We are looking for a crystal with a band gap of 7.4 eV, give or take 0.1 eV, among 12 crystals that contain cadmium. Each candidate is calculated in turn with PBE0, using VASP. The crystal structures had been relaxed beforehand with PBEsol.

Each candidate's mean atomic mass is already on hand and is given in the table below.

```
candidate              mean atomic mass (u)
Cd3Te2Se (Imm2)                      111.90
Zn3CdHg2Te3Se3 (P31m)                110.79
CaCdF4 (Cmmm)                         38.08
Ga2CdSe4 (I-4)                        81.11
MgCd2SeS2 (P3m1)                      65.37
MgCdTeSe (P3m1)                       85.82
CdTiO3 (Pnma)                         41.65
Cd5HgS6 (Pm)                          79.58
ZnCdHgSe3 (P3m1)                     102.55
MgZnCd2Se4 (P3m1)                     78.80
CdHgTeSe (P3m1)                      129.89
Cd2As2O7 (C2/m)                       44.24
```

Among crystals that contain cadmium, a higher mean atomic mass has mostly gone with a smaller band gap in earlier results. The search uses this as a guide.

The first candidate is Ga2CdSe4, and its band gap comes out as 3.1 eV. Below target, hence a candidate with a lower mean atomic mass: CdTiO3, with 41.65 u, giving 4.4 eV. That is too low, so a crystal with a lower mean atomic mass is next: CaCdF4, whose mean atomic mass is 38.08 u. It gives 7.4 eV. That matches the target of 7.4 eV. Search closed after three runs.